At which strain along [1-100] under uniaxial stress does the density of GaAlP2 (R3m) reach 3.207 g/cm³, within 0.005 g/cm³? PBE calculations in VASP are used to find out. The accessible settings are limited to -3, -1.5, 0, +1.5 and +3 %.

The search begins at 0 %, with a result of 3.157 g/cm³. The search moves to -3 %, because the value is too low and stretching a crystal usually lowers its density. The result there is 3.208 g/cm³. That matches the target of 3.207 g/cm³ within the tolerance, and the search stops here.